# Screening crystals that contain aluminium by formation energy

Which of 13 crystals that contain aluminium has a formation energy of -0.277 eV/atom, within 0.030 eV/atom? To answer this, LDA calculations in GPAW were run for one candidate at a time. The mean nearest-neighbour distance of each candidate was known from earlier calculations and is listed below.

| candidate | structure | mean nearest-neighbour distance (Å) |
|---|---|---|
| TaAl | P4/mmm | 2.78 |
| AlIn2SbAs2 | P3m1 | 2.58 |
| ScAlAg2 | Heusler | 2.79 |
| Al2GaAs2P | I-4m2 | 2.40 |
| AlNiCu | Imm2 | 2.46 |
| AlPd | P2_13 | 2.53 |
| Al2Co2Ni | P3m1 | 2.32 |
| Al9CuAgIr | P4mm | 2.71 |
| AlN | zinc blende | 1.88 |
| Al3GaSb2As2 | Cmm2 | 2.51 |
| AlInAsP | P3m1 | 2.45 |
| Al2AsP | Pmn2_1 | 2.37 |
| Al5Mo | P6_322 | 2.72 |

Among crystals that contain aluminium, a larger mean nearest-neighbour distance had mostly gone with a higher formation energy in earlier results. The search used this as a guide, within crystals that contain aluminium only.

The search began with AlInAsP, which gave -0.337 eV/atom.

Too low. A larger mean nearest-neighbour distance was sought, and AlNiCu, at 2.46 Å, gave -0.372 eV/atom.

With AlNiCu the result moved away from the target, contrary to the rule of thumb. More than the mean nearest-neighbour distance was involved, so the search went on. Since the value fell short of the target, Al3GaSb2As2 was chosen for its larger mean nearest-neighbour distance of 2.51 Å. Its result was -0.258 eV/atom.

With this result inside the tolerance, the crystal was identified and no further candidates were examined. The search used three runs.